Which pressure gives TlBi (CsCl type) a Fermi velocity of 11.655 ×10⁵ m/s, within 0.010 ×10⁵ m/s? We answer this with PBEsol calculations in FLEUR. Runs are available at 0, 0.5, 1 and 1.5 GPa and at no other setting, so the answer must be one of these.

A first calculation at 0 GPa gives 11.561 ×10⁵ m/s. Our first choice is the setting at one end of the range, and the result is too low. Only one side is left to search. We continue with 1 GPa, which gives 11.730 ×10⁵ m/s. A straight line through the last two runs reaches the target at about 0.56 GPa. The nearest available setting is 0.5 GPa, which gives 11.650 ×10⁵ m/s. With this value inside the tolerance, the search is complete after three runs.